### Matching a required lattice parameter a of Pt (fcc) through the pressure

I wanted to know at which pressure the lattice parameter a of Pt (fcc) would come to 3.85 Å, within 0.01 Å. This was worked out with PET-OMAD-S calculations in UPET 0.3.1. The only settings at which runs could be carried out were 0, 5, 10 and 15 GPa.

At 0 GPa, the first calculation gave 3.91 Å. At this point the value was too high. From physics, pressure usually shortens the lattice parameters. Following this, 5 GPa was run next and gave 3.89 Å. The last two runs, joined by a straight line, pointed to about 15.0 GPa. Since the nearest available setting was 15 GPa, the run was made there. It gave 3.85 Å. This result was close enough to the target of 3.85 Å, and the search was stopped after three runs.

The following table summarises the runs described above in the order in which they were performed.

```
pressure (GPa)  a (Å)
0                3.91
5                3.89
15               3.85
```